At which strain along [001] under uniaxial stress does the density of MgSe (rock salt) come to 4.18 g/cm³, within 0.01 g/cm³? Runs with PET-OMAD-S in UPET were made to find out. No runs were possible between or beyond the listed settings, which were 0, +1.2, +2.4 and +3.6 %.

The search began at 0 %, which gave 4.24 g/cm³.

With the value so far too high, the search moved to the side indicated by the physics, because stretching a crystal usually lowers its density. The run at +2.4 % gave 4.18 g/cm³. This was close enough to 4.18 g/cm³, and the search was closed after two runs.